Picking from crystals with the rock-salt structure that contain phosphorus a crystal with the right Fermi velocity

To find a crystal with a Fermi velocity of 11.040 ×10⁵ m/s (within 0.300 ×10⁵ m/s) among 9 crystals with the rock-salt structure that contain phosphorus, I ran PBEsol calculations in VASP, one candidate after another. Here are the volumes per atom of the candidates, as known from previous calculations:

| candidate | volume per atom (Å³) |
|---|---|
| BP | 9.9 |
| InP | 20.3 |
| HoP | 21.3 |
| TmP | 21.2 |
| CeP | 23.3 |
| GaP | 16.5 |
| TaP | 15.8 |
| TiP | 15.0 |
| AlP | 16.0 |

Among crystals with the rock-salt structure that contain phosphorus, a larger volume per atom usually goes with a lower Fermi velocity, at least in earlier results. That steered which candidates I picked.

I started with AlP, which came out at 6.641 ×10⁵ m/s. Since the result is below the target, I picked TiP, whose volume per atom is smaller, at 15.0 Å³. It came out at 5.241 ×10⁵ m/s. TiP went the wrong way, contrary to the rule of thumb, which shows that the volume per atom is not the whole story. With the result too low, I turned to BP, which has a smaller volume per atom (9.9 Å³), and obtained 10.938 ×10⁵ m/s. This crystal fits the target, so no further candidates needed checking.